# Finding the pressure that gives H3CF (P2_1/c) a target volume per atom

We ask at which pressure the volume per atom of H3CF (P2_1/c) reaches 7.8 Å³, within 0.1 Å³, and answer with rVV10 calculations in the unnamed code. Runs are available at 0, 0.5, 1 and 1.5 GPa and at no other setting.

We start at 0 GPa and obtain 8.8 Å³. It is known that pressure lowers the volume per atom. As the present result is too high, the search continues with 1 GPa and finds 8.0 Å³.

Still short of the target, we push on in the same direction to 1.5 GPa, which gives 7.8 Å³. The value is close enough to the target, so the search concludes after three runs.